### A screen of crystals that contain sulfur for a chosen band gap

The aim is to find, among 12 crystals that contain sulfur, a crystal with a band gap of 0.466 eV, accepted within 0.090 eV. Each candidate is calculated separately with PBEsol, using GPAW 26.7.0. For each candidate, the formation energy is already known from previous calculations and is listed below.

```
candidate	formation energy (eV/atom)
GeS2 (Fdd2)	-0.35
Mg2SeSO8 (Amm2)	-1.74
Zn4TeS3 (Cm)	-0.66
Mg2Cd2SeS3 (P3m1)	-0.98
ZnHg2Te2S (Imm2)	-0.27
MgCd5Se3S3 (Pm)	-0.71
Cu2HgSnSe2S2 (Fmm2)	-0.30
Sn4Se5S3 (P1)	-0.29
NiS3 (Pmmm)	-0.01
GePb2Se2S (Immm)	-0.41
Na3PS4 (I-43m)	-0.91
Zn2GaCuS4 (I-42m)	-0.72
```

The choice of candidates is guided by earlier results for crystals that contain sulfur: there, a higher formation energy mostly comes with a smaller band gap.

Starting with Mg2SeSO8, the calculated band gap is 3.630 eV.

To bring the value down, the next candidate should have a higher formation energy. The choice is GePb2Se2S, at -0.41 eV/atom, which gives 0.000 eV.

The last two results, joined by a straight line, meet the target at a formation energy of about -0.58 eV/atom. Of the remaining crystals, Zn4TeS3 (-0.66 eV/atom) is closest. It gives 0.856 eV.

The search ends here without a match. Judging by the results so far and the rule that guided the search, the wanted crystal should have a formation energy between -0.66 eV/atom and -0.41 eV/atom, yet none of the untried candidates falls in that range. The closest result came from Zn4TeS3, at 0.856 eV.